**Which biaxial strain in the (001) plane gives Li6Hf2O7 (C2/c) the wanted volume per atom**

Here is how I found the biaxial strain in the (001) plane at which Li6Hf2O7 (C2/c) has a volume per atom of 10.417 Å³, to within 0.050 Å³. All runs were done with PET-OMat-S in UPET. Runs are possible only at -3, -1.5, 0, +1.5 and +3 %, so that is the set of settings to choose from.

To begin with I tried -3 %, which gave 9.928 Å³. Since the value was too low and stretching a crystal usually gives it more volume, the sensible next step was -1.5 %. It gave 10.156 Å³. A straight line through the last two runs reaches the target at about +0.2 %, and the nearest setting available is 0 %, which gave 10.392 Å³. Since this lies within the tolerance, the search was complete after three runs.